Calculations with LAMMPS 22 Jul 2025 at the rigid-ion Morse level are used to find the strain along [001] under uniaxial stress at which Mg3Zn5O8 (Pm) has a volume per atom of 11.827 Å³ ± 0.005 Å³. No runs are provided outside the set -1, 0, +1 and +2 %.

Starting value: 11.791 Å³ at 0 %.

Value so far: too low. Physically, stretching a crystal usually gives it more volume. The search therefore moves to +2 %, with the result 11.857 Å³.

Fitting a straight line to the last two results puts the target near +1.1 %. The run at +1 %, the closest available setting, gives 11.825 Å³.

This is within the tolerance, and the search ends.